Finding a crystal with a given minimum direct gap among crystals of space group R-3c

For 12 crystals of space group R-3c, the aim was to find one with a minimum direct gap of 4.94 eV, within 0.20 eV. The minimum direct gap was obtained one candidate at a time, with r2SCAN in the unnamed plane-wave code. The table below gives the formation energy for each candidate, as obtained in earlier calculations.

| candidate | formation energy (eV/atom) |
|---|---|
| LuGaO3 | -2.8805 |
| Al2O3 | -3.3107 |
| ScCoO3 | -2.4545 |
| Ga2O3 | -2.0698 |
| LuYO3 | -3.6893 |
| In2S3 | -0.7680 |
| LuAlO3 | -3.5603 |
| ScBO3 | -3.2805 |
| LiBiO3 | -1.3092 |
| LiTaO3 | -2.9334 |
| LiNbO3 | -2.7660 |
| In2O3 | -1.8301 |

The candidates were chosen with the help of earlier results for crystals of space group R-3c, in which a higher formation energy mostly goes together with a smaller minimum direct gap. The first candidate taken was Al2O3, and its minimum direct gap came out as 7.14 eV. To bring the result down, ScCoO3 was taken next, as its formation energy of -2.4545 eV/atom is higher. It gave 1.12 eV. A straight line through the last two results puts the target at a formation energy of about -2.9978 eV/atom. Of the candidates left, LiTaO3 comes nearest (-2.9334 eV/atom), and it gave 3.84 eV. A linear estimate from the last two results places the target at a formation energy of about -3.1271 eV/atom. The nearest remaining candidate is ScBO3, at -3.2805 eV/atom, which gave 4.81 eV. This lies within the tolerance, and the search was stopped after four runs, with this crystal as the result.